## Selecting from crystals that contain silicon by estimated Vickers hardness

Among 13 crystals that contain silicon, we look for one whose estimated Vickers hardness is 28.6 GPa, allowing 0.9 GPa. Each candidate's estimated Vickers hardness is calculated in turn using LDA in VASP 6.6.1.

We begin from the mean nearest-neighbour distances obtained in earlier calculations, shown for each candidate in the table that follows.

| candidate | mean nearest-neighbour distance (Å) |
|---|---|
| SiSn (P-6m2) | 2.471 |
| Si5Sn (I-4m2) | 2.395 |
| SiGe (zinc blende) | 2.384 |
| SiC (wurtzite) | 1.876 |
| Si3Ge (R-3m) | 2.356 |
| Si4GeSn5 (Imm2) | 2.523 |
| SiC (P6_3mc) | 1.878 |
| Si5GeSn2 (Pm) | 2.414 |
| Si3SnC4 (P-43m) | 1.929 |
| Si2Ge3C (I-4m2) | 2.218 |
| SiSn (Pmma) | 2.496 |
| SiGe9 (I-4m2) | 2.421 |
| SiSn3C4 (P-43m) | 2.007 |

Within crystals that contain silicon, those with a larger mean nearest-neighbour distance have in earlier results mostly shown a lower estimated Vickers hardness, so the mean nearest-neighbour distance serves as a guide when choosing among the candidates.

The first candidate is SiSn3C4, whose estimated Vickers hardness comes out at 16.0 GPa. As this falls short, the next choice is SiC (wurtzite), whose mean nearest-neighbour distance of 1.876 Å is smaller, and its result is 28.6 GPa. This crystal satisfies the target of 28.6 GPa, which ends the search.